This problem asks for the thickness of a film with (110) faces that brings the band gap of InSb (zinc blende) to 0.7 eV, within 0.1 eV. Each run is a PBE calculation in Quantum ESPRESSO. A run may be performed at each of the settings 4.7, 9.4, 14.1 and 18.8 Å, but at no other setting.

The first run, at 18.8 Å, gives 0.2 eV. The first run, at the extreme setting, gave a value that was too low, which leaves only one direction open. The run at 14.1 Å comes next and yields 0.4 eV. The last step went in the right direction but not far enough, so the next run is made further on, at 9.4 Å. It gives 0.7 eV. The result agrees with the target of 0.7 eV within the tolerance, so the search is complete after three runs.